Which pressure brings the shear modulus of CaF2 (fluorite) to 45 GPa, within 1 GPa, can be answered with PBEsol calculations in VASP 6.6.1, and that is what was done here. The choice is restricted to 0, 4, 8 and 16 GPa, since those are the only settings at which runs can be made.

Starting at 8 GPa, the calculation yields 49 GPa.

That is too high, and since a single run does not show which way to go, a second run was made at 4 GPa, giving 46 GPa. This is close enough to the target of 45 GPa, and the search ends after two runs.